The question for this entry: at which strain along [100] under uniaxial stress does the mean nearest-neighbour distance of Sr2TiNbO6 (P4/mmm) reach 2.1494 Å, within 0.0001 Å? We answer it with PBE calculations in VASP 6.6.1. Runs are possible only at -1.6, -0.8, 0, +0.8 and +1.6 %.

Starting point: 0 %, which gives 2.1489 Å.

The value so far is too low. Since stretching a crystal usually moves its atoms apart, the next setting to try is +0.8 %, which gives 2.1491 Å.

A linear estimate from the last two runs points to about +2.00 %. We run at the closest available setting, +1.6 %, and get 2.1494 Å.

That is close enough to 2.1494 Å to count, so the search ends after three runs.